The task is to find which of 12 films that contain antimony has a band gap of 1.30 eV, within 0.05 eV. The band gap is calculated for one candidate at a time with PBEsol in GPAW 26.7.0.

Earlier calculations give the following values of mean nearest-neighbour distance for the candidates.

```
candidate        crystal structure                    film  mean nearest-neighbour distance (Å)
GeSb(001)                rock salt                  11.4 Å                                2.739
GaSb(11-20)               wurtzite                  10.8 Å                                2.628
Al2SbP(11-20)                  R3m                   4.1 Å                                2.386
Cu2Sb(100)                  P4/nmm                   9.9 Å                                2.527
Ga3SbS4(100)                I4/mmm                  10.8 Å                                2.541
TiGeSb(100)                      –  7 Å, Sb at the surface                                2.677
Ru3SbP2(100)                     –  8 Å, Sb at the surface                                2.378
In3SbAsP(100)                 Imm2                   8.7 Å                                2.610
LaSbTe(100)                 P4/nmm                  10.9 Å                                3.103
GaIn2BiSb2(010)               Imm2                   4.6 Å                                2.737
Al2SbAs(11-20)                P3m1                  12.5 Å                                2.499
Ga4SbAs3(010)                   Cm                  10.2 Å                                2.469
```

Among films that contain antimony, a larger mean nearest-neighbour distance has in earlier results mostly gone with a smaller band gap, and the choice is made accordingly.

The first candidate is GaIn2BiSb2(010), with a calculated band gap of 0.55 eV. The result is too low. The next candidate therefore has a smaller mean nearest-neighbour distance: Al2SbAs(11-20), at 2.499 Å, which gives 0.94 eV. As the result lies below the target, Al2SbP(11-20) is chosen next for its smaller mean nearest-neighbour distance of 2.386 Å. It yields 1.81 eV. A linear estimate from the last two results puts the target near a mean nearest-neighbour distance of 2.452 Å. The nearest remaining candidate is Ga4SbAs3(010) (2.469 Å), which yields 1.02 eV. The mean nearest-neighbour distance of the wanted crystal is expected to lie between 2.386 Å and 2.469 Å, according to the results to date and the rule that guided the search. No untried candidate falls within these bounds, so the search ends here. The closest value, 1.02 eV, was obtained for Ga4SbAs3(010).